## Identification of a crystal with a specified minimum direct gap among crystals that contain strontium

A crystal with a minimum direct gap of 6.3 eV, within a tolerance of 0.2 eV, is sought among 12 crystals that contain strontium. Calculations are performed one crystal at a time, with HSE06@PBE in GPAW 26.7.0. These calculations start from structures relaxed with a different method, PBEsol.

The table below lists the candidates together with their mean atomic mass, which is available beforehand.

| candidate | mean atomic mass (u) |
|---|---|
| Sr2CaMoO6 (Fm-3m) | 41 |
| Sr6TeCN2 (P4/mmm) | 69 |
| SrZnSi2O6 (C2/c) | 31 |
| SrCa2Zr2Nb2O12 (R-3m) | 38 |
| Sr3CaSe4 (Pm-3m) | 77 |
| BaSrBrN (R3m) | 80 |
| Sr2LiReO6 (Fm-3m) | 46 |
| BaSrF4 (P4/mmm) | 50 |
| K4SrSe2I2 (P4/mmm) | 73 |
| Sr5Br8Cl2 (P4/n) | 77 |
| SrCdF4 (P4/mmm) | 46 |
| SrSe2 (I4/mcm) | 82 |

Among crystals that contain strontium, a higher mean atomic mass has mostly been found together with a smaller minimum direct gap in earlier results, and the search is guided accordingly. Starting with BaSrBrN, a value of 2.6 eV was obtained. As the last result is too low, Sr2LiReO6, with a lower mean atomic mass (46 u), was calculated next and gave 3.5 eV. Being below the target, the result points to a lower mean atomic mass. For SrZnSi2O6 (mean atomic mass 31 u), the calculation gave 6.2 eV. This crystal reproduces 6.3 eV within the tolerance and is therefore the one that was looked for.